Which of 11 films that contain magnesium has a surface energy of 0.455 J/m², within 0.040 J/m²? The surface energy is calculated for one candidate at a time, with r2SCAN in VASP 6.6.1. The mean nearest-neighbour distance of every candidate is known from earlier calculations. It is listed in the following table.

| candidate | crystal structure | film | mean nearest-neighbour distance (Å) |
|---|---|---|---|
| MgCdTe2(11-20) | P3m1 | 9.2 Å | 2.760 |
| MgSiO3(0001) | R-3 | 18.3 Å | 1.807 |
| Mg2Sn(111) | antifluorite | 3.9 Å | 2.865 |
| Mg3Zn2CdTe6(10-10) | P31m | 20.1 Å | 2.691 |
| MgSiAs2(110) | I-42d | 6.3 Å | 2.376 |
| MgGeO2(001) | Pnma | 10.1 Å | 1.890 |
| MgZnTe2(11-20) | R3m | 8.8 Å | 2.647 |
| Mg3HgSe2S2(11-20) | P3m1 | 8.3 Å | 2.453 |
| MgGeN2(11-20) | R3m | 9.6 Å | 1.853 |
| MgCdSe2(11-20) | R3m | 6.5 Å | 2.544 |
| MgPb2Te2Se(110) | I4mm | 9.4 Å | 2.898 |

In films that contain magnesium, the mean nearest-neighbour distance and the surface energy mostly move in opposite directions, as earlier results show. Those with a larger mean nearest-neighbour distance thus tend to have a lower surface energy. This guided the search.

The first calculation, for MgGeO2(001), gives 0.524 J/m².

The result is too high. The next crystal, MgSiAs2(110), has a larger mean nearest-neighbour distance of 2.376 Å. It yields 0.753 J/m².

The value for MgSiAs2(110) moved away from the target, against expectation. The mean nearest-neighbour distance is therefore not the whole story. The search goes on. We need a lower value and therefore a larger mean nearest-neighbour distance. The next candidate, Mg3Zn2CdTe6(10-10) (2.691 Å), yields 0.300 J/m².

From the last two results, a linear estimate gives a mean nearest-neighbour distance of about 2.583 Å. The next candidate is MgCdSe2(11-20), with 2.544 Å. It gives 0.476 J/m².

The crystal meets the condition. The search took four runs.